Crystals that contain potassium: screening for a target density

This entry records a search among 11 crystals that contain potassium for one with a density of 1.44 g/cm³, to within 0.08 g/cm³. Candidates are calculated one after another using PBE in VASP 6.6.1. For all candidates, the mean atomic mass is available in advance. The values are as follows.

\begin{tabular}{lr}
\hline
candidate & mean atomic mass (u) \\
\hline
K4CuPb (P-43m) & 71.19 \\
K2Ca3Cl (P-4m2) & 38.98 \\
KCr (CsCl type) & 45.55 \\
KBe2 (P6/mmm) & 19.04 \\
KZn3 (P4/mmm) & 58.81 \\
KAs2 (Pnnm) & 62.98 \\
KCl (P4mm) & 37.27 \\
KBr (CsCl type) & 59.50 \\
K3Al (Cu3Au type) & 36.07 \\
K5P3 (P6/mmm) & 36.05 \\
KNaHCl (P4/nmm) & 24.64 \\
\hline
\end{tabular}

The choice is guided by a trend seen in earlier results for crystals that contain potassium: where the mean atomic mass is higher, the density is mostly higher as well. For KCr, the first candidate, the calculation gave 1.97 g/cm³. The result exceeds the target. The next candidate is therefore K5P3, whose mean atomic mass is lower at 36.05 u. Its result was 0.91 g/cm³. Drawing a straight line through the previous two results pointed to a mean atomic mass of about 40.80 u. Among those left, K2Ca3Cl (38.98 u) was closest. Its result was 1.44 g/cm³. The target is reached with K2Ca3Cl, at 1.44 g/cm³, after three runs.